This search looks among 14 crystals of four elements for a bulk modulus of 34.83 GPa within 6.00 GPa. Each candidate is calculated in turn with PBE in the unnamed code. Listed here is volume per atom for the candidates, as found in earlier calculations.

```
candidate,structure,volume per atom (Å³)
Li2MnCoP2,P-4m2,13.5
Y2ScAlN4,R-3m,12.4
Y2AlGaN4,P3m1,14.8
KScNb2O6,P4/mmm,12.8
LiInTeO,Pmm2,22.1
ZnHgSeS,R3m,25.2
GaInAs2N4,P3m1,14.2
Zn3CdTe2S2,Cmm2,26.1
Sc2AlGaN4,Cm,10.4
CaBe2AsP,C2/m,16.9
Zr4TeS3O4,R3,16.6
AlGa2AsP2,P3m1,21.8
TiTa2NbC4,R3m,11.0
Ca2MgGe2Pb,P-4m2,28.5
```

Guiding the choice is a rule from earlier results for crystals of four elements: as volume per atom rises, bulk modulus mostly falls.

A first calculation on Sc2AlGaN4 yields 198.30 GPa. Since the result is above the target, LiInTeO is chosen next for its larger volume per atom of 22.1 Å³. Its result is 34.84 GPa. With this result the crystal that was looked for has been found.